To find which of 12 crystals that contain mercury reaches a minimum direct gap of 2.197 eV (within 0.060 eV), I calculated candidates one after the other using HSE06 in VASP 6.6.1. Relaxation of the structures was done earlier, with PBE. Each candidate's mean atomic mass was known in advance:

| candidate | structure | mean atomic mass (u) |
|---|---|---|
| CdHg5S6 | Pm | 109 |
| MgZnHgTe3 | P3m1 | 112 |
| HgPbS2 | P-4m2 | 118 |
| CdHg2Se3 | P3m1 | 125 |
| CdHg2Te3 | P3m1 | 149 |
| CdHgTeSe | R3m | 130 |
| MgHgS2 | R3m | 72 |
| Mg5HgTe4Se2 | P3m1 | 83 |
| BeHg2Te2Se | I-4m2 | 124 |
| CdHg2S3 | P3m1 | 102 |
| Zn3HgO4 | P3m1 | 58 |
| Be3HgSeS3 | P3m1 | 50 |

Earlier results for crystals that contain mercury show that those with a higher mean atomic mass mostly have a smaller minimum direct gap, so I used that to guide the choice.

I started with CdHgTeSe, which gave 0.288 eV.

With the result too low, Zn3HgO4 came next because of its lower mean atomic mass (58 u). It gave 0.762 eV.

Since the result was too low, I moved to a crystal with a lower mean atomic mass, Be3HgSeS3 (50 u), and got 2.179 eV.

That puts it within the tolerance, so I stopped the search with this crystal.